Task: find the number of layers at which the minimum direct gap of WTeSe (P-3m1) reached 2.062 eV, within 0.006 eV. Calculations were run with HSE06@PBE in GPAW 26.7.0. The crystal structures had been relaxed with PBE+D3(BJ) before these calculations. Settings available for the runs: 1, 2, 3 and 4 layers. Nothing in between could be run.

The series began at 3 layers, with a result of 1.971 eV.

Too low. With only one point the direction was not known, so a second run followed at 4 layers, giving 1.968 eV.

The result moved away from the target, so the setting was changed to 2 layers, on the other side. Result: 2.062 eV.

The result lay within the tolerance, so the search stopped there.

Each run described above is listed here in the order it was done.

```
layers  minimum direct gap (eV)
3                         1.971
4                         1.968
2                         2.062
```